**Finding the strain along [110] under uniaxial stress that sets the mean nearest-neighbour distance of Ba2TiSnO6 (Fm-3m)**

At what strain along [110] under uniaxial stress does the mean nearest-neighbour distance of Ba2TiSnO6 (Fm-3m) reach 2.159 Å, to within 0.002 Å? We answer this with calculations using r2SCAN in VASP 6.6.1. The settings at which a run can be made are -4.5, -3, -1.5 and 0 %, and none besides.

The first run, at 0 %, gives 2.173 Å. It is known that stretching a crystal usually moves its atoms apart. With the present result too high, that points us towards -3 %, and the calculation there gives 2.145 Å. From a linear estimate, about -1.5 % should hit the target. The closest available setting is -1.5 %, and its result is 2.159 Å. The value is now close enough to 2.159 Å, and no further runs are needed.

The runs described above are listed in the table below, in the order in which they were carried out.

| strain (%) | mean nearest-neighbour distance (Å) |
|---|---|
| 0 | 2.173 |
| -3 | 2.145 |
| -1.5 | 2.159 |